Using WC in Quantum ESPRESSO, the electron affinity is calculated for candidates from 9 films that contain cadmium in turn until one lies within 0.040 eV of 4.738 eV. The crystal structures were relaxed with r2SCAN before these calculations. For each candidate, the band gap from earlier calculations is given below.

| candidate | crystal structure | film | band gap (eV) |
|---|---|---|---|
| CdSnP2(110) | I-42d | 8.3 Å | 0.90 |
| MgCdS2(11-20) | P3m1 | 8.2 Å | 2.43 |
| Cd2HgTe2S(010) | Imm2 | 6.7 Å | 0.97 |
| CdPb2S3(100) | Immm | 8.0 Å | 1.28 |
| ZnCdTe2(11-20) | P3m1 | 8.8 Å | 1.75 |
| ZnCdHgTe3(11-20) | P3m1 | 9.0 Å | 1.15 |
| CdGeP2(110) | I-42d | 8.1 Å | 0.91 |
| CdS(10-10) | NiAs type | 13.2 Å | 0.52 |
| Cd2HgS3(11-20) | P3m1 | 8.3 Å | 1.23 |

The candidates are films that contain cadmium. For such films that contain cadmium, earlier results link a larger band gap with a smaller electron affinity in most cases. The choice relies on this link.

The search starts with CdPb2S3(100), which gives 3.397 eV.

To bring the value up, CdS(10-10) is calculated next, with a smaller band gap of 0.52 eV. It yields 5.240 eV.

Joining the two most recent results by a straight line indicates a band gap of about 0.73 eV. Among those left, CdSnP2(110) (0.90 eV) lies nearest and gives 4.349 eV.

Result of the search: no match. To meet the target of 4.738 eV, the wanted crystal should have a band gap between 0.52 eV and 0.90 eV, judging from the computed values and the rule used to choose candidates. No untried candidate lies in this range. The best result was 4.349 eV, for CdSnP2(110).